This exercise finds the pressure giving HfTiO4 (P-4m2) a mean nearest-neighbour distance of 1.978 Å, within 0.001 Å. All runs are PBE calculations in VASP 6.6.1. Only the settings 0, 5, 10 and 20 GPa are available for runs.

The search begins at 0 GPa, with a result of 1.985 Å. The value so far is too high. Since pressure usually brings the atoms closer together, the next run uses 5 GPa. It gives 1.982 Å. Fitting a straight line to the last two results puts the target near 11.7 GPa. The run at 10 GPa, the nearest setting, gives 1.979 Å. This meets the target of 1.978 Å within the tolerance, and the search stops.